The task is to pick from 12 crystals that contain oxygen one whose maximum zone-centre phonon frequency without LO shift is 762 cm⁻¹, to within 30 cm⁻¹. I run SevenNet-0 calculations in SevenNet for one candidate after another.

Earlier calculations give the mean nearest-neighbour distance of each candidate, as listed below.

\begin{tabular}{lrr}
\hline
candidate & structure & mean nearest-neighbour distance (Å) \\
\hline
GeSnCO & R3m & 2.096 \\
Ba3InO & Pm-3m & 3.002 \\
LuNbO4 & P-4m2 & 2.109 \\
ZnAgAsO4 & I-4 & 1.864 \\
Cd3Cu4O7 & Imm2 & 2.026 \\
Na4RuO4 & I4/m & 2.093 \\
ZrSiO4 & F-43m & 1.691 \\
NbBiO4 & Cmc2\_1 & 2.042 \\
La2NiSiO6 & P4/mmm & 1.998 \\
Sr2HfTiO6 & P4mm & 2.147 \\
InFeO3 & R-3 & 2.038 \\
AgHgO & half-Heusler & 2.548 \\
\hline
\end{tabular}

I choose using a trend from earlier results for crystals that contain oxygen: where the mean nearest-neighbour distance is larger, the maximum zone-centre phonon frequency without LO shift is mostly lower. For Cd3Cu4O7, my first candidate, I obtain 508 cm⁻¹. The result is below the target. Next I try ZrSiO4, whose mean nearest-neighbour distance is smaller (1.691 Å), and obtain 1044 cm⁻¹. The straight line through the last two results crosses the target at a mean nearest-neighbour distance of about 1.867 Å. I therefore calculate ZnAgAsO4 (1.864 Å), which gives 770 cm⁻¹. This crystal is the answer, and I need no further candidates.